Zn2TeSe (P2): tuning the band gap through the share of Te replaced by S

The task is to find the share of Te replaced by S that brings the band gap of Zn2TeSe (P2) to 0.484 eV, within 0.001 eV. Each run is a calculation with PBE+D3(BJ) in CP2K. Before these calculations, all structures were relaxed with PBEsol. Calculations are available only at the following settings: 0, 33.3, 66.7 and 100 %.

A first calculation at 33.3 % yields 0.487 eV.
So far the value is too high. To learn which way to go, we calculate at 0 % as well. This gives 0.484 eV.
That value falls within the tolerance, and the search stops here.